We search for the biaxial strain in the (110) plane that brings the density of states near the Fermi level of Cr2FeRuN (P4/mmm) to 1.27 states/eV per atom within 0.01 states/eV per atom, using optB88-vdW in VASP. Before these runs, PBEsol relaxes each crystal structure. We can run calculations only at -1, 0, +1 and +2 %.

We start at 0 % and obtain 1.20 states/eV per atom. That is too low, and one run does not show which way to go, so the second run uses -1 %. It gives 1.18 states/eV per atom. The last step goes the wrong way, so the next run moves to the other side, +1 %. It gives 1.23 states/eV per atom. A straight line through the last two runs reaches the target at about +2.6 %. The nearest available setting is +2 %, which gives 1.27 states/eV per atom. That meets the target of 1.27 states/eV per atom within the tolerance, and the search stops.